There are 12 crystals that contain cadmium to choose from. We want one with a minimum direct gap of 3.6 eV, give or take 0.1 eV. Each candidate is calculated in turn with r2SCAN+D3(BJ) in VASP. The formation energy of every candidate is already known from earlier calculations. Here they are.

| candidate | structure | formation energy (eV/atom) |
|---|---|---|
| ZnCd2Cl6 | P-3m1 | -1.357 |
| Mg2CdSn5O8 | Pm | -1.669 |
| Cd5HgSe3S3 | P3m1 | -0.670 |
| Rb2CdCl2F2 | P4/mmm | -2.364 |
| MgCdS2 | R-3m | -1.250 |
| Cd2SeO | P-4m2 | -0.905 |
| CdMoTeO6 | P-42_1m | -1.706 |
| MgCd2SnO4 | Amm2 | -1.565 |
| CdSe | P6_3/mmc | -0.634 |
| ZnCdSn2O4 | P4mm | -1.276 |
| CdSnO2 | P4/nmm | -1.158 |
| CdCl2 | P-4m2 | -1.276 |

Earlier results give a useful hint, at least for crystals that contain cadmium. The formation energies and minimum direct gaps mostly move in opposite directions. So a candidate with a higher formation energy likely has a smaller minimum direct gap.

1. For MgCd2SnO4, the first candidate, the minimum direct gap is 0.9 eV.
2. Too low. Rb2CdCl2F2 has a lower formation energy, namely -2.364 eV/atom, so it comes next. It gives 4.7 eV.
3. That is too high. So the next crystal should have a higher formation energy. We pick CdMoTeO6, with -1.706 eV/atom. It gives 3.6 eV.

This crystal is the one that was sought, and the search stops.